A worked example: strain along [010] under uniaxial stress and the transverse strain of Si2GeN4 (P2_1/m)

For Si2GeN4 (P2_1/m), we look for the strain along [010] under uniaxial stress that gives a transverse strain of 0.424 % (within 0.040 %). Calculations with PET-OMAD-S+D3(BJ) in UPET will tell us. We can only run the calculation at a fixed set of settings. These are -2, -1, +1 and +2 %.

The first run is at +1 %. It gives −0.209 %. So far the value is too low. Since a crystal that is stretched in one direction usually shrinks across it, the search moves to −1 %. That run gives 0.207 %. Fit a straight line to the last two points. The target falls at roughly −2.0 %. So we run at −2 %, the nearest setting. We get 0.411 %. This is close enough. At −2 % we get 0.411 %, which meets the target. We needed three runs.